Matching a target product of resistivity and mean free path within a set of crystals that contain niobium

This page tracks a search through 8 crystals that contain niobium for a product of resistivity and mean free path of 8.694 ×10⁻¹⁶ Ω m² within 0.300 ×10⁻¹⁶ Ω m², with each candidate calculated separately in the unnamed code at the r2SCAN level. We start from the volume per atom of each candidate, which earlier calculations provide, as shown in the following table.

| candidate | structure | volume per atom (Å³) |
|---|---|---|
| NbSiC2 | R3m | 12.30 |
| Nb2Mo | I4/mmm | 17.12 |
| TaNb2CN2 | Amm2 | 11.03 |
| NbPd2 | Immm | 15.57 |
| NbNi2Si2 | I4/mmm | 12.76 |
| Nb2VCN2 | Amm2 | 10.31 |
| Ta3Nb | Fm-3m | 18.04 |
| TiNb2CN2 | Amm2 | 10.74 |

Since earlier results for crystals that contain niobium show that those with a larger volume per atom mostly have a smaller product of resistivity and mean free path, we let the volume per atom guide which candidate comes next.

1. The search begins with Nb2VCN2, at 14.194 ×10⁻¹⁶ Ω m².
2. The target lies below this value. The next crystal should have a larger volume per atom, and NbPd2, at 15.57 Å³, is chosen. Its result is 8.499 ×10⁻¹⁶ Ω m².

With this result the search is complete, as this crystal is the one we set out to find.